## Setting the lattice parameter b of Ga2HgSe2 (R-3m) through adjustment of the share of Ga replaced by Al

The aim is to find the share of Ga replaced by Al at which the lattice parameter b of Ga2HgSe2 (R-3m) reaches 3.7684 Å, to within 0.0007 Å. This is answered with r2SCAN calculations in the unnamed code. Calculations can be run only at the following settings: 0, 25, 50, 75 and 100 %.

A first calculation at 75 % returns 3.7590 Å.

Since the result falls short of the target and one run alone cannot indicate the direction, a second run at 50 % is made. This gives 3.7642 Å.

The last two points, joined by a straight line, meet the target at around 30 %. Taking the nearest available setting, 25 %, the result is 3.7660 Å.

Continuing in the same direction, since the last step did not go far enough, a run at 0 % gives 3.7686 Å.

This is within tolerance of the target, so the search ends here.

Interpolation between the results puts the setting for exactly 3.7684 Å at approximately 1.9 %.

The runs described above are listed in the table below in the order in which they were carried out.

| share replaced (%) | b (Å) |
|---|---|
| 75 | 3.7590 |
| 50 | 3.7642 |
| 25 | 3.7660 |
| 0 | 3.7686 |